Task: find the biaxial strain in the (100) plane at which Cu3PTe4 (I-42m) has a volume per atom of 25.296 Å³ ± 0.040 Å³, using PBEsol in VASP. Calculations are limited to the settings -2, -1, 0, +1 and +2 %.

At 0 %, the first result is 25.034 Å³. The value so far is too low. Since stretching a crystal usually gives it more volume, the next setting is +1 %, which gives 25.217 Å³.

The value moved toward the target without reaching it. Going further, to +2 %, gives 25.395 Å³. The search ends without a match. +1 % and +2 % are adjacent settings whose results bracket 25.296 Å³, but neither is within the tolerance. Closest: +1 %, giving 25.217 Å³. A straight line between the two reaches the target near +1.4 %.